For AlGaO3 (Pmn2_1), the biaxial strain in the (001) plane is varied until the strain normal to the plane reaches 0.123 % within 0.040 %. All runs use MACE-MPA-0 in MACE 0.3.16. Runs are available only at the following settings: -1, -0.5, +0.5 and +1 %.

The search starts at +1 %, where the result is -0.554 %.

It is known that a crystal that is stretched in a plane usually gets thinner across it. As the value so far is too low, -0.5 % is the appropriate next setting. It yields 0.109 %.

With this result inside the tolerance, the workflow finishes after two runs.